The lattice parameter c of Al2In3AsN4 (R3m) should come to 14.757 Å, within 0.100 Å. Calculations in VASP with r2SCAN show at which share of N replaced by P this happens. Runs are possible only at 0, 50, 87.5 and 100 %.

The first run, at 50 %, gives 15.656 Å. The value lies above the target, and a single point gives no direction. We therefore try 0 % and get 14.735 Å. With this result inside the tolerance, the search ends. It takes two runs in all. Interpolation between the runs gives about 1.2 % for exactly 14.757 Å.